The mean nearest-neighbour distance of Ge3Sn2 (Cm) depends on the biaxial strain in the (001) plane. Runs with PET-MAD-S 1.6 in UPET are used to find where it comes to 2.5492 Å, within 0.0010 Å. Runs can only be done at 0, +0.75, +1.5 and +2.25 %. Nothing in between is available.

A first run at 0 % gives a value of 2.5429 Å.

The value so far is too low. Since stretching a crystal usually moves its atoms apart, the next run moves to +1.5 %, which gives 2.5564 Å.

Joining the last two results by a straight line gives about +0.70 % for the target. At +0.75 %, the nearest setting, the result is 2.5495 Å.

This meets the tolerance, which ends the search after three runs.

All runs from this section appear below in the order of calculation.

```
strain (%)  mean nearest-neighbour distance (Å)
0                                        2.5429
1.5                                      2.5564
0.75                                     2.5495
```